## Searching crystals of space group C2/m that contain molybdenum for a given density

Using SevenNet 0.13.0 with SevenNet-l3i5, the density is calculated for one of 14 crystals of space group C2/m that contain molybdenum after another, until one comes within 0.400 g/cm³ of 15.696 g/cm³.

The table below gives the known mean atomic mass for each candidate.

```
candidate   mean atomic mass (u)
MoP2                       52.63
Sr2HfMoN4                  63.21
BaMoP2O8                   35.27
WMo3N2                     83.28
W2Mo                      154.54
HfWMo2N4                   76.28
W2MoSi6                    70.24
HfW3Mo2N6                  83.83
Al3WMo2O12                 36.04
HfMoN2                     75.61
WMo3Si8                    58.03
W7Mo                      172.85
In3WMo2O12                 50.68
Ga3WMo2O12                 43.16
```

As a guide, earlier results show that crystals of space group C2/m that contain molybdenum with a higher mean atomic mass mostly have a higher density.

1. Starting with WMo3N2, the calculation gives 11.341 g/cm³.
2. To bring the value up, a crystal with a higher mean atomic mass is needed. W2Mo, with a mean atomic mass of 154.54 u, gives 15.938 g/cm³.

So this is the crystal in question, and the search stops after two runs.